Among 10 point defects in crystals that contain lithium, we look for one whose substitution energy is 1.5 eV, to within 0.2 eV. Each candidate is calculated separately with PBEsol, using Quantum ESPRESSO. From earlier calculations, the change in volume per atom of each candidate is already known. The values are listed below.

```
candidate   crystal structure                      defect  change in volume (%)
LiHF2                    R-3m   S-doped, cell of 32 atoms                 7.496
LiInO                  P4/mmm   N-doped, cell of 24 atoms                 0.873
Li2InPd                 F-43m  Pb-doped, cell of 32 atoms                 0.794
Li2Ta2PbO7             I4/mmm  Zn-doped, cell of 24 atoms                 0.620
Li2TaNbO6                  R3  Hg-doped, cell of 40 atoms                 3.554
CaLi2             cubic Laves  Na-doped, cell of 24 atoms                -0.807
LiFeP                  P4/nmm  Cl-doped, cell of 24 atoms                -0.220
LiPd                CsCl type  Pt-doped, cell of 32 atoms                -0.284
LiNbO2               P6_3/mmc  Cl-doped, cell of 32 atoms                 3.710
LiIn2AgTe4                I-4  Na-doped, cell of 32 atoms                 2.013
```

In earlier results for point defects in crystals that contain lithium, crystals whose change in volume per atom is larger mostly have a substitution energy that is higher. This gives us a reasonable order in which to try the candidates. The first candidate is Cl-doped LiNbO2, and its substitution energy comes out as 5.4 eV. We are above the target, and a crystal with a smaller change in volume per atom comes next: Cl-doped LiFeP, at -0.220 %. Its result is 1.5 eV. Since this falls within the tolerance, this crystal is the answer, found after two runs.